Using CP2K 2026.2 with LDA, I determine at which pressure the density of GaN (wurtzite) is 6.18 g/cm³, to within 0.02 g/cm³. I can run the calculations only at the following settings: 0, 4, 8 and 12 GPa.

Run 1 is at 12 GPa. It gives 6.54 g/cm³. The last run left the value too high. Given that pressure raises the density, the next setting should be 8 GPa. With it I get 6.43 g/cm³. The linear estimate from the last two runs is about -1.1 GPa. The closest setting is 0 GPa. It gives 6.19 g/cm³. That meets the target of 6.18 g/cm³ within the tolerance, and the search ends after three runs.